Using r2SCAN in VASP, we searched for the biaxial strain in the (001) plane giving an in-plane stress of −0.3 GPa for In2TeS (Fmmm), to within 0.1 GPa. The available runs covered -1, -0.5, +0.5 and +1 % and no other settings.

A first run at +0.5 % gave 0.3 GPa. −1 % came next and gave −0.6 GPa. It was chosen because the value had been too high and more stretching needs more tensile stress. From a straight line through the last two points, the target lay at about −0.50 %. The run at −0.5 %, the nearest setting, gave −0.3 GPa. This was within the tolerance, and the search ended after three runs.